Which of the crystals of space group P-6m2 has the wanted density

Here is how I searched 12 crystals of space group P-6m2 for a density of 5.261 g/cm³, within 0.300 g/cm³. The runs used r2SCAN in the unnamed code, one candidate at a time.

Here are the candidates with their known mean atomic masses:

| candidate | mean atomic mass (u) |
|---|---|
| YSc2AlO6 | 30.2 |
| Mo2AsN | 70.2 |
| Cu3Ag3Sn2 | 94.0 |
| Pd4SiGe | 87.7 |
| Zr2TaSbN4 | 67.6 |
| HfAlC2 | 57.4 |
| NbVC2 | 42.0 |
| InCuAu2 | 143.1 |
| LaYAl6 | 48.7 |
| In2CdSiO6 | 46.6 |
| Nb2MoN3 | 54.0 |
| W2SiGe | 117.1 |

Earlier results help here. For crystals of space group P-6m2, those with a higher mean atomic mass mostly show a higher density. So the mean atomic mass guides the search. The first run was for Nb2MoN3. It gave a density of 8.453 g/cm³. Too high. Next was NbVC2, with a lower mean atomic mass of 42.0 u. The result was 5.832 g/cm³. That is too high, so I picked a crystal with a lower mean atomic mass: YSc2AlO6, at 30.2 u. It gave 4.082 g/cm³. I stopped the search after three runs. We were aiming at 5.261 g/cm³, and the crystal did not turn up. From the results and the search rule, its mean atomic mass should be between 30.2 u and 42.0 u. There is no untried candidate in that range. The nearest result was for NbVC2, at 5.832 g/cm³.